To find the pressure that brings the change in volume per atom of TiTaO4 (P-4m2) to -3.795 % (within 0.300 %), I ran a series of PET-OMat-S calculations with UPET 0.3.1. The choice is limited to 4, 8, 12 and 16 GPa, so any answer has to be one of those.

Starting at 12 GPa, the run gives -5.763 %. Too low, but a single run doesn't show the trend. A second run at 8 GPa gives -3.942 %. The result is within the tolerance around the target, which ends the search after two runs.